**Adjustment of share of In replaced by Pb to obtain a prescribed lattice parameter c for InO (I4/mmm)**

The share of In replaced by Pb at which the lattice parameter c of InO (I4/mmm) equals 9.79 Å within 0.05 Å is sought. Calculations are carried out with PBEsol in the unnamed plane-wave code. Runs are restricted to the settings 0, 5.56, 10 and 25 %.

The search is started at 10 %, where 9.67 Å is found. With the value too low and the direction unknown, the next run is placed at 25 %, where 9.92 Å is found. The target of 9.79 Å is bracketed by the results for 10 % and 25 %, two adjacent settings, and no further setting can be tried. Since neither result is within the tolerance, the search is ended without a match. The closest result, 9.67 Å, belongs to 10 %. Interpolating linearly gives about 17.2 % for the target.